# Finding the share of Br replaced by H that gives KBr (rock salt) a chosen mean nearest-neighbour distance

This search looks for the share of Br replaced by H that gives KBr (rock salt) a mean nearest-neighbour distance of 2.916 Å. The tolerance is 0.050 Å. Each run uses PBEsol in VASP. Only 0, 25, 50, 75 and 100 % can be used. Other settings are not available for runs.

A first calculation at 100 % gives 2.802 Å. No setting lies past the one used first. That first value was too low. The search can therefore move in one direction only. It moves to 50 %, which gives 3.146 Å. A straight line through the last two runs reaches the target at about 83 %. The nearest available setting is 75 %. It gives 3.031 Å. No setting meets the target. Its value, 2.916 Å, falls between the results for 75 % and 100 %. These two settings are neighbours. Both miss by more than the tolerance. 100 % comes closest, with 2.802 Å. Linear interpolation puts the target at about 88 %.